We want to find, among 11 crystals that contain caesium, one with a band gap of 4.9 eV, give or take 0.1 eV. I calculate the band gap with HSE06@PBE in GPAW 26.7.0 for one candidate after the other. The crystal structures were relaxed beforehand with a different method, PBEsol.

The table below gives the known mean atomic mass of each candidate.

```
candidate            mean atomic mass (u)
CsN3 (P4/mmm)                        43.7
Cs2LiGaCl6 (P4/mmm)                  55.5
Cs3Bi7Se12 (Cm)                     127.7
Cs2PbSe3 (C2/m)                     118.3
Cs6RbKI4Br4 (C2/m)                  109.3
CsGeI2Br (Pmmm)                     107.8
Cs6Cl4O (R-3c)                       86.8
CsBrF (I4/mmm)                       77.3
CsLiSe (P4/nmm)                      72.9
Cs2GePbIBr5 (I4mm)                  107.2
CsSrBr3 (Pnma)                       92.0
```

What helps here is that, for crystals that contain caesium, earlier results show a higher mean atomic mass mostly going with a smaller band gap. I picked candidates on that basis.

The first calculation, for CsBrF, gave 3.8 eV.

Since the result is below the target, I moved to a lower mean atomic mass and took Cs2LiGaCl6 (55.5 u), which gave 2.1 eV.

The result for Cs2LiGaCl6 did not follow the rule of thumb and moved away from the target. The mean atomic mass is clearly not the only thing that matters, so I kept going. Since the result is below the target, I moved to a lower mean atomic mass and took CsN3 (43.7 u), which gave 4.9 eV.

With 4.9 eV, CsN3 meets the target of 4.9 eV. In all, this took three runs.